### Strain along [11-20] under uniaxial stress as a control on the volume per atom of Sc2Ge2Te5 (P-3m1)

Our target is a volume per atom of 28.54 Å³ for Sc2Ge2Te5 (P-3m1), within 0.01 Å³. We vary the strain along [11-20] under uniaxial stress and calculate each setting with rev-vdW-DF2 in VASP. We treat the settings as a discrete list: -0.5, 0, +0.5 and +1 %. A run at any value outside this list is not possible.

The first run, at -0.5 %, gives 28.46 Å³. So far the result is too low. We know that stretching a crystal usually gives it more volume. This points us to +0.5 %, and the run there gives 28.61 Å³. The last two runs, joined by a straight line, put the target at about +0.03 %. We take 0 % as the nearest setting and find 28.54 Å³. We stop here: 0 % gives 28.54 Å³, close enough to 28.54 Å³, and the search takes three runs.